For OsB2 (Pmmn) we set out to find the thickness of a film with (100) faces at which its density of states near the Fermi level reaches 0.23 states/eV per atom, within 0.01 states/eV per atom, by calculation with r2SCAN in VASP. The geometries entering these calculations come from an earlier relaxation with PBE. The set of settings we were able to run comprises 4.3, 5.8, 7.2 and 8.7 Å and nothing else.

We began at 7.2 Å and obtained 0.26 states/eV per atom.

That was higher than wanted, but one run could not show which way to go, so we probed at 4.3 Å as well and found 0.38 states/eV per atom.

The last step went the wrong way, so we moved to the other side, to 8.7 Å, which gave 0.23 states/eV per atom.

The result matches the target of 0.23 states/eV per atom within the tolerance, and with three runs made the search was finished.